# Searching films that contain silicon for one with a wanted minimum direct gap

Here is how I searched the 11 films that contain silicon for one with a minimum direct gap of 0.66 eV, to within 0.10 eV. Each minimum direct gap was calculated separately with PBEsol in the unnamed plane-wave code.

Each candidate's mean nearest-neighbour distance was already available from earlier calculations, and the table below lists them.

| candidate | crystal structure | film | mean nearest-neighbour distance (Å) |
|---|---|---|---|
| ZrSiC2(11-20) | P3m1 | 6.6 Å | 1.940 |
| Si3As3N(0001) | P6_3/m | 5.7 Å | 2.065 |
| WSiC2(11-20) | P6_3mc | 6.2 Å | 1.868 |
| ZnSiSb2(11-20) | R3m | 4.3 Å | 2.517 |
| Sr3SiO(001) | Pnma | 7.0 Å | 2.572 |
| Cu2SiSe3(010) | Cc | 17.4 Å | 2.308 |
| ZrSiO4(001) | I4_1/a | 13.1 Å | 1.735 |
| Hf2TiSi3C6(11-20) | – | 10 Å, Ti at the surface | 1.917 |
| LaTaSiGeO8(100) | I-4m2 | 10.4 Å | 1.780 |
| CdAg2SiS4(100) | I-42m | 13.8 Å | 2.253 |
| Rb2SiI5Br(100) | I4mm | 11.8 Å | 2.836 |

For films that contain silicon, earlier results show the mean nearest-neighbour distance and minimum direct gap mostly move in opposite directions: where the mean nearest-neighbour distance is larger, the minimum direct gap is mostly smaller. That guided the choice.

To begin with I took LaTaSiGeO8(100), which gave 2.64 eV.

This was too high, which called for a larger mean nearest-neighbour distance. I chose Cu2SiSe3(010) at 2.308 Å, and the result was 0.70 eV.

That makes this crystal the one being looked for, and the search stops here.